Which of 12 crystals of three elements has a maximum zone-centre phonon frequency without LO shift of 202 cm⁻¹, within 20 cm⁻¹? Each candidate is calculated in turn. The calculations use MACE-MPA-0+D3(BJ) in MACE.

Earlier calculations supply the bulk modulus. The table gives it for every candidate.

| candidate | structure | bulk modulus (GPa) |
|---|---|---|
| K4IrO4 | I4/m | 36.98 |
| CdSnO3 | R32 | 146.64 |
| In3AsP2 | I-4m2 | 68.16 |
| PtSnS4 | P-3m1 | 47.97 |
| NaAgCl2 | P4/mmm | 35.93 |
| Sc4AlN5 | R-3m | 224.20 |
| ScInO3 | Pmn2_1 | 158.46 |
| LiAgCl2 | P4/mmm | 39.96 |
| CuInS2 | R-3m | 65.00 |
| Ga5AsP4 | R3m | 82.99 |
| CaPbO3 | R-3 | 114.00 |
| Hg5Te3Se2 | Cm | 39.85 |

The candidates are crystals of three elements. For such crystals of three elements, earlier results link a higher bulk modulus with a higher maximum zone-centre phonon frequency without LO shift in most cases. The choice relies on this link.

1. ScInO3 is calculated first. Its maximum zone-centre phonon frequency without LO shift is 628 cm⁻¹.
2. This lies above the target. The search moves to a lower bulk modulus. The candidate is NaAgCl2 (35.93 GPa), and it gives 194 cm⁻¹.

It matches the target of 202 cm⁻¹. The search stops after two runs.